Among 13 crystals of space group R3m, the search is for a crystal with a minimum direct gap of 0.470 eV, allowing 0.090 eV. Each candidate's minimum direct gap is computed in turn with r2SCAN+D3(BJ) in VASP 6.6.1.

Previous calculations have established the volume per atom of all the candidates, which are summarised in the table below.

| candidate | volume per atom (Å³) |
|---|---|
| InBi3S6 | 25.11 |
| TiSeS | 20.74 |
| MoH3F3 | 8.23 |
| AgBiPCl | 23.35 |
| Mo4Se7S | 20.14 |
| WMo3Se4S4 | 19.06 |
| Ga2TeS | 25.84 |
| BiSb3Te5Se | 32.28 |
| SiPbAs2 | 28.88 |
| Bi4Te3Se3 | 31.85 |
| Mg2PCl | 24.41 |
| Ga5As2P3 | 20.94 |
| AlGaO3 | 10.02 |

The choice of candidates is guided by a trend seen in earlier results for crystals of space group R3m, in which a larger volume per atom is mostly accompanied by a smaller minimum direct gap.

The first calculation, for Mg2PCl, yields 0.632 eV.

The result exceeds the target, and the search turns to a larger volume per atom. The choice is Ga2TeS, at 25.84 Å³, which yields 0.983 eV.

Here the rule of thumb fails: Ga2TeS moves the result away from the target, showing that the volume per atom does not tell the whole story. The search carries on. Since the value is too high, the next candidate should have a larger volume per atom. SiPbAs2, with 28.88 Å³, gives 0.468 eV.

This crystal is therefore the one sought, and the search ends here.